Goal: find the pressure that brings the entropy at 298 K of BeSe (zinc blende) to 20.7 J/(K·mol of atoms) within 0.1 J/(K·mol of atoms), using PBEsol calculations in Quantum ESPRESSO. Runs are available only at 0, 4, 8 and 12 GPa.

At 8 GPa the result is 20.4 J/(K·mol of atoms). That is too low, and one run does not tell me which direction to go, so I tried 0 GPa next. It gives 21.6 J/(K·mol of atoms). The results at 0 GPa and 8 GPa lie on either side of the target, so the next setting is 4 GPa. It yields 20.9 J/(K·mol of atoms). I found no setting that works. 4 GPa and 8 GPa are adjacent settings whose results bracket 20.7 J/(K·mol of atoms), yet both miss it by more than the tolerance. The nearer one is 4 GPa, at 20.9 J/(K·mol of atoms). Linear interpolation puts the target at roughly 5.6 GPa.